For Pb3SeS2 (I4/mmm), the biaxial strain in the (001) plane is varied until the maximum zone-centre phonon frequency without LO shift comes to 190.27 cm⁻¹ within 0.60 cm⁻¹, with each run calculated by PBEsol in VASP. For now, the runs are limited to the settings -1, -0.5, 0, +0.5 and +1 %.

The first run, at 0 %, gives 184.99 cm⁻¹.

Since the value is too low and a single run gives no direction, -0.5 % is tried next, with a result of 182.07 cm⁻¹.

Next, +1 % is chosen as the setting nearest to +0.90 %, where a straight line through the last two runs meets the target. It gives 190.32 cm⁻¹.

That is close enough to 190.27 cm⁻¹, and the search stops after three runs.